For Ga2InAs3 (P3m1), which biaxial strain in the (10-10) plane gives a volume per atom of 24.82 Å³ within 0.04 Å³? Calculations with PET-MAD-S 1.6+D3(BJ) in UPET answer this. The calculations cover -0.8, 0, +0.8 and +1.6 %. No other settings are available.

Start at 0 %. Result: 24.32 Å³. It is known that stretching a crystal usually gives it more volume. The value is too low, so +0.8 % is the next setting. It gives 24.58 Å³. The last two points, joined by a straight line, hit the target near +1.54 %. Next run: +1.6 %. Result: 24.84 Å³. This is within the tolerance. The search ends after three runs.